## Finding the biaxial strain in the (001) plane that gives SiGeO4 (Cmmm) a chosen minimum optical phonon frequency

At which biaxial strain in the (001) plane does the minimum optical phonon frequency of SiGeO4 (Cmmm) come to 198 cm⁻¹, within 1 cm⁻¹? Calculations with SevenNet-l3i5 in SevenNet give the answer. Results can be looked up for the settings -0.8, 0, +0.8 and +1.6 %, but not for any intermediate setting.

At 0 %, the first run gives 190 cm⁻¹. That is too low, and one run alone does not show which way to go, so a second run is made at +1.6 %. It gives 198 cm⁻¹. Since this is within the tolerance, the search is complete.